Suppose we need the band gap of LuYSi2O7 (C2) to be 5.08 eV, within 0.02 eV. Calculations with SCAN in VASP tell us which biaxial strain in the (001) plane achieves this. The geometries used here come from an earlier relaxation with PBE. Calculations are available only at the following settings: -1.6, -0.8, 0, +0.8 and +1.6 %.

At 0 %, the first run gives 5.18 eV. Being above the target, this result calls for a second run to find the trend. At −1.6 % we obtain 5.33 eV.

A linear estimate from the last two points puts the target near +1.07 %, so we run at +0.8 %, the closest setting, and obtain 5.09 eV. Since this agrees with 5.08 eV within the tolerance, the search is complete after three runs.